# Searching crystals of two elements for a crystal with a wanted band gap

We search 9 crystals of two elements for one with a band gap of 7.01 eV (to within 0.30 eV), calculating candidates one by one with LDA (VWN) in FLEUR. Structural relaxation was done separately, with HSE06. The mean atomic mass is already known for each candidate and is listed below.

```
candidate,structure,mean atomic mass (u)
ZnO,wurtzite,40.69
MgSe,wurtzite,51.64
CaF2,fluorite,26.02
InCl,Cmcm,75.13
MgF2,rutile,20.77
SnO2,rutile,50.24
SiSn,P6_3mc,73.40
ScN,zinc blende,29.48
SiGe,P-6m2,50.36
```

We are guided by a trend from earlier results for crystals of two elements: a higher mean atomic mass mostly comes with a smaller band gap.

MgSe comes first, and its band gap is 2.39 eV.

The value is too low, and MgF2, having a lower mean atomic mass of 20.77 u, is therefore examined. It gives 6.72 eV.

This crystal is the one we were looking for, and the search ends here after two runs.